The aim of this search is to find which of 14 crystals that contain zinc has a minimum direct gap of 0.90 eV, within 0.10 eV. The minimum direct gap is calculated for one candidate at a time with PBE in SIESTA. The geometries were not relaxed in the present calculations. They had been relaxed earlier with PBEsol.

The search can draw on the mean atomic mass, which is known for each candidate and listed below.

```
candidate,structure,mean atomic mass (u)
MgZnTl2H6,Fm-3m,50.4
Mg2ZnSnO4,I4mm,37.1
ZnBe3Se2S2,R3m,39.3
MgSc4ZnO8,F-43m,28.4
Zn3Al2O6,R3m,31.5
MgZnSn2O6,R3,42.3
Zn2CdHgS4,Cm,71.5
ScZnInO4,R3m,41.3
Mg2ZnO3,P-3m1,27.0
Mg2Zn3O5,Imm2,32.5
ZnAl4SnO8,C2/m,30.0
Mg3ZnO4,P4/mmm,25.3
ZnSnBi2O6,R3,69.8
Mg2Zn2Te3S,Pm,74.3
```

Among crystals that contain zinc, earlier results indicate that a higher mean atomic mass mostly goes with a smaller minimum direct gap. The selection of candidates is guided accordingly.

1. The first candidate is Mg2Zn3O5, whose minimum direct gap comes out as 1.60 eV.
2. The last result is too high, so a crystal with a higher mean atomic mass was taken next: MgZnSn2O6, with a mean atomic mass of 42.3 u. It gave 2.17 eV.
3. Against expectation, the value for MgZnSn2O6 lies further from the target, so the mean atomic mass cannot account for everything. The search is continued nonetheless. As the value is too high, the search moved to a higher mean atomic mass, taking ZnSnBi2O6 (69.8 u). The outcome was 3.27 eV.
4. The result for ZnSnBi2O6 moved away from the target, contrary to the rule of thumb, which indicates that mean atomic mass is not the only factor. The search continues. Since the value exceeds the target, the next candidate was chosen with a higher mean atomic mass. This is Mg2Zn2Te3S, at 74.3 u, and the result was 0.84 eV.

This identifies the crystal sought, and no further candidates need to be examined.